Which of 10 crystals that contain aluminium has a Debye temperature of 298 K, within 20 K? The Debye temperature is calculated for one candidate at a time with PBEsol in Quantum ESPRESSO 7.5. The candidates, with their known mean atomic mass:

```json
[
  {"candidate": "BeAlCo2", "structure": "Heusler", "mean atomic mass (u)": 38.47},
  {"candidate": "AlGaSbP", "structure": "P3m1", "mean atomic mass (u)": 62.36},
  {"candidate": "Sc2AlInN4", "structure": "Cm", "mean atomic mass (u)": 35.97},
  {"candidate": "AlGa2SbAs2", "structure": "P3m1", "mean atomic mass (u)": 73.01},
  {"candidate": "AlInO3", "structure": "R3m", "mean atomic mass (u)": 37.96},
  {"candidate": "Al2InAsP2", "structure": "I-4m2", "mean atomic mass (u)": 50.94},
  {"candidate": "Al3BP2N2", "structure": "P-4m2", "mean atomic mass (u)": 22.71},
  {"candidate": "Al2CO", "structure": "R-3m", "mean atomic mass (u)": 20.49},
  {"candidate": "Sc4AlN5", "structure": "I4/mmm", "mean atomic mass (u)": 27.68},
  {"candidate": "Al4P3N", "structure": "P-43m", "mean atomic mass (u)": 26.86}
]
```

Among crystals that contain aluminium, a higher mean atomic mass has mostly gone with a lower Debye temperature in earlier results. The choice of candidates follows this rule.

For Sc2AlInN4, the first candidate, the Debye temperature comes out as 734 K. Too high, so the search turns to a higher mean atomic mass, choosing AlGa2SbAs2 (73.01 u), which gives 307 K. This crystal meets the criterion, and the search concludes after two runs.